What biaxial strain in the (001) plane puts the mean nearest-neighbour distance of AlInAg2Te4 (I-4) at 2.7039 Å? Within 0.0008 Å is good enough. We try settings one by one with PET-MAD-S 1.6 in UPET. We can't pick any setting we like. We can run at -1.6, -0.8, 0, +0.8 and +1.6 %, and only there.

At +1.6 %, the result is 2.7065 Å. That's our starting point. Right now we are too high. Here is the physics: stretching a crystal usually moves its atoms apart. That points to 0 %. The result is 2.6981 Å. Draw a straight line through the last two runs. It hits the target at about +1.10 %. The nearest setting we can use is +0.8 %. There we get 2.7023 Å. We cannot meet the target of 2.7039 Å with any setting. The two neighbours +0.8 % and +1.6 % bracket it. Each one misses. The closer one is +0.8 %, at 2.7023 Å. Straight-line interpolation gives about +1.10 %.